At what strain along [0001] under uniaxial stress does the minimum direct gap of Mg2ZnO3 (P-3m1) come to 3.09 eV, within 0.01 eV? Calculations with PBEsol in SIESTA answer this. Values exist only at -1.6, -0.8, 0, +0.8 and +1.6 %, with no intermediate settings.

Initially, at 0 %, the value is 3.14 eV. To learn which way lowers the value, which is too high, a second run at -0.8 % follows, with 3.19 eV. By a straight line through the two latest runs, the target lies at about +0.80 %, so +0.8 % is next, giving 3.09 eV. The target of 3.09 eV is thus met within the tolerance.